Search among crystals of three elements for a target band gap

The aim is to find, among 14 crystals of three elements, a crystal whose band gap is 1.3 eV within 0.2 eV. Each candidate is calculated in turn with PBE+D3 in SIESTA. All crystal structures had previously been relaxed using r2SCAN. Below, each candidate is listed with its known mean atomic mass.

| candidate | mean atomic mass (u) |
|---|---|
| Si3GeO8 (P3) | 24 |
| MgHg2Te3 (I-4m2) | 135 |
| Si2GeP4 (P2_1/m) | 36 |
| Ga5InN6 (P3m1) | 46 |
| SrSi6N8 (Imm2) | 25 |
| CaCO3 (Pnma) | 20 |
| CaCd2P2 (P-3m1) | 65 |
| MgCuO3 (R-3) | 27 |
| Cu3PSe4 (Pmn2_1) | 67 |
| In2SeS (Pmn2_1) | 85 |
| ZnHgSe2 (P3m1) | 106 |
| In8AsP7 (Cm) | 76 |
| AlIn3N4 (Pm) | 53 |
| Si3GeO8 (P312) | 24 |

Earlier results for crystals of three elements show that those with a higher mean atomic mass mostly have a smaller band gap. This guides the choice among the candidates.

For Si3GeO8 (P312), the first candidate, the band gap is 4.7 eV.

The value lies above the target. The next choice is In2SeS, with a higher mean atomic mass of 85 u. It gives 1.2 eV.

This crystal meets the target within the tolerance. The search is complete.